The task is to find which of 10 crystals that contain gallium has a maximum zone-centre phonon frequency without LO shift of 126.18 cm⁻¹, to within 20.00 cm⁻¹. Calculations with SevenNet-l3i5 in SevenNet 0.13.0 give the maximum zone-centre phonon frequency without LO shift of one candidate at a time. Previous calculations fix the volume per atom of every candidate. The table below gathers these results.

\begin{tabular}{lrr}
\hline
candidate & structure & volume per atom (Å³) \\
\hline
GaInBi2 & P4\_2/nmc & 30.2 \\
Sc2GaN3 & P-3m1 & 10.9 \\
Al2GaF9 & P4/mmm & 12.7 \\
Sc2AlGaO6 & R3 & 10.7 \\
Ti2GaSi & Pmc2\_1 & 15.9 \\
Na3Sc3Ga2N6 & P-6 & 13.8 \\
KZn2Ga2 & P4/nmm & 22.6 \\
Mn3GaCo3Pb & P4mm & 13.3 \\
Ga3In2As5 & C2 & 26.0 \\
GaCoCuSb & Pmc2\_1 & 15.8 \\
\hline
\end{tabular}

The search draws on a trend among crystals that contain gallium: in earlier results, those with a larger volume per atom mostly show a lower maximum zone-centre phonon frequency without LO shift.

1. The first candidate is Mn3GaCo3Pb, and its maximum zone-centre phonon frequency without LO shift is 276.07 cm⁻¹.
2. That is too high, so the next candidate has a larger volume per atom: Ti2GaSi, at 15.9 Å³. It gives 385.06 cm⁻¹.
3. For Ti2GaSi, the value moves the wrong way despite its volume per atom, which shows the limits of the rule of thumb. The search continues. To bring the result down, the next candidate is KZn2Ga2, whose volume per atom of 22.6 Å³ is larger. It gives 137.17 cm⁻¹.

This matches the target of 126.18 cm⁻¹, and the search stops after three runs.